There are 13 candidates, all of them crystals of three elements. We want one with a Young's modulus of 177 GPa, accurate to 6 GPa. The calculations use AM05, run in VASP. Earlier calculations give the volume per atom of each candidate. The table below lists these values.

```
candidate         structure  volume per atom (Å³)
Al3SbAs2              I-4m2                  25.0
ThNiSn         half-Heusler                  22.8
HfPdGe         half-Heusler                  18.5
NaHO                 P2_1/m                  10.9
B3PN2                 I-4m2                   7.6
Zn2SO                 P-4m2                  15.3
AlGa2Sb3              I-4m2                  29.0
Hg2SeS                P-4m2                  27.5
SrPbO3     cubic perovskite                  15.5
Li2MgHg              P4/mmm                  18.6
NaLiSe         half-Heusler                  22.5
HfPN3                  Amm2                  14.2
SrMgO2               P4/mmm                  14.0
```

Earlier results give us a guide for crystals of three elements. In them, the volume per atom and the Young's modulus mostly move in opposite directions. So a larger volume per atom points to a lower Young's modulus.

The first candidate is Al3SbAs2. Its Young's modulus comes out as 90 GPa. This is too low. So we choose a crystal with a smaller volume per atom: ThNiSn, with 22.8 Å³. It gives 136 GPa. A straight line through the last two results puts the target at a volume per atom of about 20.8 Å³. Of the remaining crystals, NaLiSe comes nearest, with 22.5 Å³. It gives 32 GPa. For NaLiSe, the value went the wrong way. So the volume per atom does not fully determine the outcome. The search goes on. We are below the target. We therefore move to a smaller volume per atom. The candidate SrPbO3 has 15.5 Å³ and gives 162 GPa. The linear estimate gives a volume per atom of 14.7 Å³. The best match left is HfPN3, at 14.2 Å³. The calculation gives 180 GPa. That is close enough to 177 GPa. This crystal is our answer.